We look for the biaxial strain in the (001) plane that brings the strain normal to the plane of GePb4C3 (P-4m2) to 2.5 %, within 0.2 %, using PBEsol calculations in VASP 6.6.1. Runs are possible only at the following settings: -2, -1, +1 and +2 %.

First run: +2 %, giving -2.2 %. So far the value is too low, and a crystal that is stretched in a plane usually gets thinner across it. Hence the next run uses +1 %. Result: -1.1 %.

The last two runs give a linear estimate of about -2.3 %. At -2 %, the nearest available setting, the result is 2.6 %. The target 2.5 % is met within the tolerance, and the search ends.

Every run made so far is collected below, earliest first.

```
strain (%)	normal strain (%)
2	-2.2
1	-1.1
-2	2.6
```